A search among films that contain nitrogen for a given ionisation energy

Calculations with PBEsol in Quantum ESPRESSO are made one candidate at a time to find which of 12 films that contain nitrogen has an ionisation energy of 4.169 eV, within 0.100 eV.

Earlier calculations give the following values of mean nearest-neighbour distance for the candidates.

```
candidate,crystal structure,film,mean nearest-neighbour distance (Å)
BaHfN2(11-20),R3m,3.6 Å,2.237
AlBN2(11-20),P3m1,7.1 Å,1.592
Ga2InN3(100),Cmc2_1,5.0 Å,1.903
Li3Mg4AgN4(101),–,"12 Å, Ag at the surface",2.108
TaNO(100),P2_1/c,4.9 Å,1.954
MgTiIn2N4(11-20),P-6m2,3.5 Å,1.974
YSc4N5(110),I4/mmm,4.6 Å,2.131
YScInN3(110),I4mm,7.0 Å,2.234
Ga5In3Bi2N10(11-20),–,"8 Å, Bi at the surface",1.969
Al4N3F3(100),C2,8.1 Å,1.845
YSc2InN4(100),I-4m2,6.9 Å,2.215
ScAl5N6(010),C2/m,8.8 Å,1.957
```

As a guide, earlier data on films that contain nitrogen show that the ionisation energy is mostly lower for those whose mean nearest-neighbour distance is larger.

The search starts with TaNO(100), which gives 6.643 eV.

Too high. Moving to a larger mean nearest-neighbour distance, the next candidate is YScInN3(110) (2.234 Å), with a result of 3.749 eV.

Drawing a straight line through the two latest results gives a mean nearest-neighbour distance of roughly 2.193 Å. Among the candidates left, YSc2InN4(100) (2.215 Å) is closest and gives 3.769 eV.

This is below the target, so the next candidate has a smaller mean nearest-neighbour distance: Li3Mg4AgN4(101), with a mean nearest-neighbour distance of 2.108 Å. It gives 3.201 eV.

Contrary to expectation, Li3Mg4AgN4(101) gave a result further from the target, so the mean nearest-neighbour distance is not the sole determinant. The search proceeds. Since the value falls short of the target, a crystal with a smaller mean nearest-neighbour distance is chosen next. This is ScAl5N6(010), at 1.957 Å, which gives 4.686 eV.

Linear estimation from the last two results places the target near a mean nearest-neighbour distance of 2.010 Å. The closest remaining candidate is MgTiIn2N4(11-20), at 1.974 Å, which gives 4.212 eV.

The search ends here, since this crystal meets the target within the tolerance.